Calculations with PET-OMat-S in UPET 0.3.1 are used to identify which of 13 crystals that contain selenium reaches a maximum zone-centre phonon frequency without LO shift of 320 cm⁻¹, within 10 cm⁻¹, by taking the candidates one at a time. The table below lists, for each candidate, the mean nearest-neighbour distance obtained in earlier calculations.

| candidate | mean nearest-neighbour distance (Å) |
|---|---|
| MnCd4Te4Se (R3m) | 2.77 |
| Co2GeSeS2 (P2_1) | 2.27 |
| Sn2SeS (P4/mmm) | 2.98 |
| HgPb2Te2Se (I4mm) | 3.05 |
| Ge3Sn2Se4S (Cm) | 2.63 |
| MgZn4Se4S (R3m) | 2.46 |
| FeHSe2 (Pnnm) | 1.88 |
| CdPbSe2 (P4/mmm) | 3.00 |
| ZnCd3PbTe4Se (C222) | 2.77 |
| GaMo4Se4S4 (Cm) | 2.39 |
| GeSeS (Imma) | 2.50 |
| Ga2GeTe2Se2 (I-4m2) | 2.68 |
| CaCdSeS (Pmm2) | 2.66 |

For crystals that contain selenium, earlier results suggest that the mean nearest-neighbour distance and the maximum zone-centre phonon frequency without LO shift tend to move in opposite directions: a larger mean nearest-neighbour distance mostly comes with a lower maximum zone-centre phonon frequency without LO shift. This guides the choice of candidates.

1. We start with Ge3Sn2Se4S, for which the calculation gives 227 cm⁻¹.
2. Since the value lies below the target, we turn to a crystal with a smaller mean nearest-neighbour distance, namely GeSeS with 2.50 Å, and obtain 320 cm⁻¹.

With that, the search is over, since this crystal matches the target within the tolerance after two runs.